For Cu3Sn (Pmmn), we look for the biaxial strain in the (001) plane that brings the volume per atom to 13.31 Å³, allowing a deviation of 0.01 Å³, and we do so by running LDA calculations in VASP. The only settings at which we can run the calculation are -1.5, -0.75, 0, +0.75 and +1.5 %.

Our first run is made at 0 % and returns 13.41 Å³. To correct a value that is too high, we use the fact that stretching a crystal usually gives it more volume. It points to −0.75 % as the next setting, for which we find 13.36 Å³.

By a linear estimate from the last two runs, the target should lie at about −1.50 %. The run at −1.5 %, the nearest setting available, gives 13.30 Å³. This meets the target of 13.31 Å³ within the tolerance, which brings the search to an end.